This record addresses the following question: at which thickness of a film with (110) faces does the surface energy of MoSiGe (I4mm) reach 2.21 J/m², within 0.01 J/m²? The answer is determined by calculations with PBEsol in Quantum ESPRESSO. Results exist for the settings 4.6, 6.9, 9.2 and 11.5 Å only. Intermediate settings were not computed.

Starting at 9.2 Å, the value obtained is 2.18 J/m². The result lies below the target. To establish the direction, a second calculation is performed at 6.9 Å, which yields 2.17 J/m². The direction of the last step was wrong, so 11.5 Å is tried next, with a result of 2.20 J/m². The result is close enough to 2.21 J/m², so no further runs are needed. The search took three runs.